## Picking a crystal by its density from crystals with the cubic Laves structure

We look for a density of 7.64 g/cm³, within 0.50 g/cm³, among 12 crystals with the cubic Laves structure, calculating one candidate at a time with PBEsol in GPAW 26.7.0. We already have the mean atomic mass for all of them, as listed below.

```json
[
  {"candidate": "HfV2", "mean atomic mass (u)": 93.5},
  {"candidate": "BeCu2", "mean atomic mass (u)": 45.4},
  {"candidate": "HfNb2", "mean atomic mass (u)": 121.4},
  {"candidate": "NaHg2", "mean atomic mass (u)": 141.4},
  {"candidate": "YCo2", "mean atomic mass (u)": 68.9},
  {"candidate": "TaCr2", "mean atomic mass (u)": 95.0},
  {"candidate": "HfTa2", "mean atomic mass (u)": 180.1},
  {"candidate": "CaPd2", "mean atomic mass (u)": 84.3},
  {"candidate": "Li2Mg", "mean atomic mass (u)": 12.7},
  {"candidate": "CaAl2", "mean atomic mass (u)": 31.3},
  {"candidate": "NbCu2", "mean atomic mass (u)": 73.3},
  {"candidate": "ZrW2", "mean atomic mass (u)": 153.0}
]
```

In earlier results for crystals with the cubic Laves structure, the density mostly rises with the mean atomic mass, so a higher mean atomic mass points to a higher density. This guides our choice. Candidate one is NaHg2, and its density is 9.36 g/cm³. This lies above the target. A crystal with a lower mean atomic mass comes next, namely HfNb2 (121.4 u), and the result is 10.50 g/cm³. Against the rule of thumb, HfNb2 took us away from the target. The mean atomic mass alone does not decide the result, so the search goes on. Since the value is too high, the next candidate has a lower mean atomic mass: CaPd2 with 84.3 u, giving 7.60 g/cm³. That matches 7.64 g/cm³ closely enough, and we have found our crystal.